Which biaxial strain in the (0001) plane gives Ag3AsO3 (R3c) a volume per atom of 13.91 Å³? A deviation of up to 0.01 Å³ is accepted. The volume per atom is calculated with PBEsol in Quantum ESPRESSO 7.5. Calculations can be done for -0.75, 0, +0.75 and +1.5 % and for no other setting.

A first calculation at 0 % gives 13.82 Å³.

The value so far is too low. Since stretching a crystal usually gives it more volume, the next setting is +1.5 %. It gives 14.01 Å³.

Assuming a straight line through the last two runs, the target falls at about +0.71 %. The nearest setting, +0.75 %, gives 13.91 Å³.

That is within the tolerance, so no further run is needed. Total: three runs.